## Choosing the pressure at which WSi2 (I4/mmm) attains a required elastic constant C11

For WSi2 (I4/mmm), which pressure gives an elastic constant C11 of 501.82 GPa, within 3.00 GPa? We answer this with calculations in VASP, using PBEsol. The choice of settings is limited to 0, 2.5, 5 and 10 GPa, and no further values can be calculated.

We begin at 0 GPa, which gives 442.95 GPa.

With the first run already at an end of the range and its value too low, there was just one direction left to go. Moving that way to 2.5 GPa gave 457.86 GPa.

A straight line through the last two runs reaches the target at about 9.9 GPa. The nearest available setting is 10 GPa, which gives 500.88 GPa.

This is within the tolerance of the target, and the search is complete.